### Biaxial strain in the (010) plane as a control on the band gap of Zn4TeSe2S (Pm)

Our target is a band gap of 0.64 eV for Zn4TeSe2S (Pm), within 0.02 eV. We vary the biaxial strain in the (010) plane and calculate each setting with PBEsol in GPAW 26.7.0. Here the calculation accepts only a few settings, namely -1.5, -0.75, 0, +0.75 and +1.5 %.

At 0 %, our first run yields 0.73 eV. The result is above the target. To find the direction, we run at −1.5 % as well, and obtain 0.87 eV. The last two runs, joined by a straight line, put the target at about +0.96 %. We take +0.75 % as the nearest setting and find 0.64 eV. We are now within the tolerance, so no further run is needed. The search takes three runs in total.